This search determines which of 13 crystals of space group I-4m2 reaches a band gap of 3.812 eV within 0.040 eV. The band gap is obtained with r2SCAN in the unnamed code, for one candidate per run.

The mean nearest-neighbour distance of each candidate, known from earlier calculations, is listed below.

```
candidate    mean nearest-neighbour distance (Å)
Lu2VAsO8                                  1.7881
RbMg2AsSe                                 2.6749
AlGa2In2As5                               2.5025
TiSi2C3                                   1.9177
Ga3SbAs2                                  2.5030
SrVNiAs2                                  2.5927
BaMgGa3                                   2.8450
CuPtTeS                                   2.4996
GeBiSbSe4                                 2.8211
In2CuAsS2                                 2.4459
TlAgTe2                                   2.9928
Si2Ge3Sn                                  2.4551
La3Ge2N3O4                                2.1365
```

In earlier results for crystals of space group I-4m2, crystals with a larger mean nearest-neighbour distance mostly had a smaller band gap, and this is used to direct the search. The search begins with In2CuAsS2, which gives 0.000 eV. Since the value falls short of the target, the search moves to a smaller mean nearest-neighbour distance. Lu2VAsO8, at 1.7881 Å, gives 3.827 eV. Lu2VAsO8 meets the target with 3.827 eV. The search required two runs.